### The strain along [010] under uniaxial stress at which Si4Ge4Sn3Pb (Cm) reaches a chosen volume per atom

This section determines the strain along [010] under uniaxial stress for which Si4Ge4Sn3Pb (Cm) attains a volume per atom of 26.86 Å³, to within 0.01 Å³, using PET-OMat-S calculations in UPET. It should be kept in mind that the runs are restricted to the settings -1, -0.5, 0, +0.5 and +1 %.

Starting at +1 %, the calculation returns 26.93 Å³.

So far the value is too high. Since stretching a crystal usually gives it more volume, the next setting should lie on the side that corrects this, and +0.5 % was chosen. It gave 26.86 Å³.

With this result the target of 26.86 Å³ is met within the tolerance, and the search ends.